This search looked for a crystal among 9 crystals of space group I4/mmm that contain aluminium whose minimum optical phonon frequency came to 224.44 cm⁻¹ within 6.00 cm⁻¹, calculating each candidate in turn with r2SCAN in GPAW.

Before the search, the volume per atom of each candidate was known from earlier calculations. The values were these.

```
candidate,volume per atom (Å³)
Cr2Al,12.4
TiAl3,15.7
NbAl3,15.8
Al3W,15.0
AlAu2,16.5
TaAl3,15.7
VAl3,14.5
Al2Ru,13.8
BaAl4,23.7
```

For crystals of space group I4/mmm that contain aluminium, earlier results showed that the minimum optical phonon frequency was mostly lower where the volume per atom was larger. The search made use of this.

1. The search started with TaAl3, for which the result was 163.31 cm⁻¹.
2. The value lay below the target. Al2Ru, with a smaller volume per atom of 13.8 Å³, was calculated next and gave 258.09 cm⁻¹.
3. Following a straight line through the two latest results, the target lay at a volume per atom of about 14.5 Å³. VAl3, at 14.5 Å³, was the nearest of those left and gave 227.50 cm⁻¹.

This crystal met the tolerance, and the search stopped after three runs.